Question: at which biaxial strain in the (0001) plane does the volume per atom of SiO2 (P3_121) reach 12.1 Å³, within 0.1 Å³? Calculations with non-SCC DFTB in DFTB+ 25.1 answer it. We can run at -3, -2, -1 and 0 % only.

The search starts at 0 %, which gives 12.3 Å³. The current result is too high. This points to -2 %, because stretching a crystal usually gives it more volume, and the run at -2 % gives 11.8 Å³. A straight line through the last two runs reaches the target at about -0.8 %. The nearest available setting, -1 %, gives 12.1 Å³. This is within tolerance of the target, so the search ends.

In order of execution, the runs described above were:

```
strain (%),volume per atom (Å³)
0,12.3
-2,11.8
-1,12.1
```